Finding a suitable minimum direct gap among crystals that contain bismuth

Using LDA in GPAW 26.7.0, we calculate the minimum direct gap of 13 crystals that contain bismuth one at a time until one reaches 0.33 eV, within 0.08 eV. All calculations start from crystal structures that were first relaxed with rev-vdW-DF2.

For every candidate, the mean atomic mass is known in advance and is given in the following table.

| candidate | mean atomic mass (u) |
|---|---|
| LiBiNF (P3m1) | 62 |
| SnBi2Sb2Te7 (P3m1) | 139 |
| Pb2Bi2Se5 (P-3m1) | 136 |
| Ge2BiSb3Te8 (Pm) | 124 |
| CdBi4Te7 (P-3m1) | 153 |
| CuBiO2 (Pma2) | 76 |
| Sr2TaBiO6 (Pmm2) | 66 |
| ScGe2BiS5 (P3m1) | 62 |
| Ba2TaBiO6 (Pmm2) | 76 |
| AlGe2BiS5 (P3m1) | 60 |
| AgBiSCl2 (Cmcm) | 84 |
| NaBiHN (R3m) | 62 |
| Bi2SeO2 (R3m) | 106 |

Within crystals that contain bismuth, earlier results link a higher mean atomic mass to a smaller minimum direct gap in most cases, which offers a guide for the search. The search starts with Sr2TaBiO6, whose minimum direct gap is found to be 2.17 eV. Being above the target, this result leads us to CdBi4Te7, which has a higher mean atomic mass of 153 u. The calculation returns 0.21 eV. Fitting a straight line to the last two results places the target at a mean atomic mass of about 148 u. Among those left, SnBi2Sb2Te7 with 139 u comes closest, and the calculation returns 0.16 eV. The value for SnBi2Sb2Te7 went away from the target rather than toward it. Clearly the mean atomic mass is not the whole story, and the search continues. Being below the target, this result leads us to Pb2Bi2Se5, which has a lower mean atomic mass of 136 u. The calculation returns 0.34 eV. The search thus ends with this crystal, which matches the target of 0.33 eV within the tolerance. In total it took four runs.